**Zr3GeO8 (Pmmm): the strain along [010] under uniaxial stress that gives a wanted band gap**

At which strain along [010] under uniaxial stress does the band gap of Zr3GeO8 (Pmmm) reach 2.989 eV, within 0.007 eV? Calculations with HSE06@PBE in GPAW 26.7.0 answer this. The geometries come from an earlier r2SCAN relaxation. The calculations are limited to 0, +1, +2 and +3 %.

The run at 0 % comes first and gives 3.118 eV. Since the first run was already at an end of the range and came out too high, all remaining settings lie on one side. +1 % is next and gives 3.072 eV. A straight line through the last two runs reaches the target near +2.8 %. The nearest available setting, +3 %, gives 2.985 eV. This lies close enough to the target of 2.989 eV, and the search is complete after three runs.